This search covers 8 crystals of space group P4/mmm. The target is a net spin moment per atom of 0.835 μB, with a tolerance of 0.020 μB, and I calculate the candidates singly with OFR2 in VASP. All structures were relaxed beforehand with r2SCAN, and I kept them fixed for the calculations reported here.

For each candidate, the density of states near the Fermi level from earlier calculations is listed below.

```
candidate  DOS within 0.2 eV of the Fermi level (states/eV per atom)
TaFePb2O6                                                        0.2
Cr5AlSi4                                                         0.7
Mn5AlSi4                                                         0.5
CaYFe2O5                                                         0.4
BaYFe2O5                                                         0.4
SrYFe2O5                                                         0.4
Ca2Cr2O5                                                         0.5
Ba2TiRuO6                                                        0.3
```

To choose the next candidate, I relied on earlier results for crystals of space group P4/mmm: in these, a higher density of states near the Fermi level mostly comes with a larger net spin moment per atom.

1. Starting with TaFePb2O6, I get 0.427 μB for the net spin moment per atom.
2. The value is below the target. I therefore chose CaYFe2O5, with its higher density of states near the Fermi level of 0.4 states/eV per atom, and got 0.832 μB.

I therefore ended the search here, since this is the crystal I set out to find.